**Finding a target density of states near the Fermi level within crystals that contain tungsten**

Here 13 crystals that contain tungsten are searched for a density of states near the Fermi level of 0.478 states/eV per atom, within 0.020 states/eV per atom. HSE06 runs in VASP 6.6.1 take them one after another. Before these calculations, all structures had been relaxed with r2SCAN.

The mean atomic mass is already known for every candidate:

| candidate | structure | mean atomic mass (u) |
|---|---|---|
| PtWMo2 | Amm2 | 143 |
| VWSi2C4 | P3m1 | 42 |
| WMoSi2C4 | P3m1 | 48 |
| Ta2WMoN4 | P3m1 | 87 |
| HfNbWC3 | P3m1 | 82 |
| WMo | Cmmm | 140 |
| WAs2 | Cmc2_1 | 111 |
| Ir7W | Fm-3m | 191 |
| W2Si | P-31m | 132 |
| PtRu2W | Amm2 | 145 |
| TiNbWC3 | P3m1 | 60 |
| IrWO4 | Cmmm | 73 |
| Rh7W | Fm-3m | 113 |

The choice rests on earlier results for crystals that contain tungsten. There, the density of states near the Fermi level is mostly higher where the mean atomic mass is higher.

First up: HfNbWC3. Result: 0.266 states/eV per atom. Too low. A crystal with a higher mean atomic mass comes next: WMo, at 140 u. It gives 0.357 states/eV per atom. Below target, so Ir7W is chosen for its higher mean atomic mass of 191 u. It yields 0.472 states/eV per atom. This is the crystal that was looked for.